## Finding the strain along [001] under uniaxial stress that gives SiGeO4 (P2_1/c) the wanted volume per atom

So here's the problem: for SiGeO4 (P2_1/c), what strain along [001] under uniaxial stress gives a volume per atom of 9.007 Å³, to within 0.006 Å³? We'll work it out with PBE calculations in GPAW. We can only run the calculation at a fixed set of settings, namely -1, 0, +1 and +2 %.

We start at 0 % and get 8.926 Å³. The current value is too low. It is known that stretching a crystal usually gives it more volume. Following that, the next setting is +2 %, with a result of 9.011 Å³. That is within the tolerance, so the search ends here, after two runs. If we interpolate between the runs, exactly 9.007 Å³ would come at about +1.91 %.